### Crystals of space group R3 that contain arsenic: search for a prescribed minimum optical phonon frequency

Calculations with PET-OMat-S in UPET are carried out on 11 crystals of space group R3 that contain arsenic, one at a time, to find one with a minimum optical phonon frequency of 58.9 cm⁻¹, within 2.0 cm⁻¹. The following table gives the bulk modulus of each candidate, taken from previous calculations.

| candidate | bulk modulus (GPa) |
|---|---|
| AlGa5As6 | 59.9 |
| Cr2BiAsO6 | 118.5 |
| In7As6P | 49.2 |
| SrFeSnAsO6 | 77.9 |
| V3Al3As8 | 49.2 |
| Li2TaAsO6 | 151.9 |
| TaWMoAs3 | 184.3 |
| SrFeReAsO6 | 70.0 |
| AlGa2As3 | 61.6 |
| SrMnFeAsO6 | 94.3 |
| In8AsN7 | 98.3 |

Among crystals of space group R3 that contain arsenic, a higher bulk modulus has mostly been found together with a higher minimum optical phonon frequency in earlier results, and the search is directed accordingly.

1. The first calculation is carried out for TaWMoAs3 and yields a minimum optical phonon frequency of 117.6 cm⁻¹.
2. The target has been exceeded, which calls for a lower bulk modulus. The next candidate is Cr2BiAsO6, with 118.5 GPa, and the result is 80.9 cm⁻¹.
3. Fitting a straight line to the last two points gives a bulk modulus of roughly 79.1 GPa for the target. Among the candidates left, SrFeSnAsO6, with 77.9 GPa, is closest. Its result is 65.4 cm⁻¹.
4. The straight line through the two latest results reaches the target at a bulk modulus near 60.9 GPa. AlGa2As3, whose bulk modulus of 61.6 GPa is the closest among those left, gives 58.7 cm⁻¹.

With this result the search is complete after four runs. The crystal matches 58.9 cm⁻¹ within the tolerance.